Which of 13 crystals of space group Pm-3 has a maximum zone-centre phonon frequency without LO shift of 244.3 cm⁻¹, within 6.0 cm⁻¹? The maximum zone-centre phonon frequency without LO shift is calculated with SevenNet-l3i5 in SevenNet, one candidate at a time.

Candidates and their mean atomic masses, known in advance:

| candidate | mean atomic mass (u) |
|---|---|
| Ta6InSn | 164.90 |
| Ta6AuPd | 173.64 |
| FeNiW6 | 152.20 |
| Ta6AlSi | 142.60 |
| AlW6Si | 144.76 |
| Cr6FeNi | 53.31 |
| Mn6AlIn | 58.93 |
| V6InSn | 67.40 |
| Ta6FeNi | 150.03 |
| AlInMo6 | 89.69 |
| V6FeAu | 69.81 |
| Ta6AgAu | 173.82 |
| V6AlP | 45.45 |

The selection was guided by earlier results for crystals of space group Pm-3, according to which those with a higher mean atomic mass mostly have a lower maximum zone-centre phonon frequency without LO shift.

The first candidate is AlInMo6. Its maximum zone-centre phonon frequency without LO shift comes out as 314.7 cm⁻¹.

Too high. Next is Ta6AlSi, whose mean atomic mass is higher (142.60 u). Result: 297.3 cm⁻¹.

The value exceeds the target. A higher mean atomic mass is chosen, that of Ta6AgAu (173.82 u), giving 191.9 cm⁻¹.

By the linear estimate, the mean atomic mass should be about 158.30 u. Nearest among the remaining crystals: FeNiW6, 152.20 u, giving 244.7 cm⁻¹.

This matches the target within the tolerance, and the search ends with this crystal.